The target is a band gap of 0.59 eV for Ge2PbTe3 (P-3m1). A deviation of up to 0.01 eV is acceptable. We change the biaxial strain in the (0001) plane and calculate with mBJ in VASP. Keep in mind how the structures were prepared. They were relaxed earlier with PBE. Only the following settings can be chosen for a run: -0.5, 0, +0.5 and +1 %.

Our starting point is 0 %. There the calculation gives 0.71 eV. The result is above the target. We do not yet know the direction to move. We try +0.5 % and get 0.79 eV.

A straight line through the two latest points crosses the target at roughly -0.75 %. So we go to -0.5 %, the nearest setting. This gives 0.59 eV. This result is within the tolerance. No more runs are needed.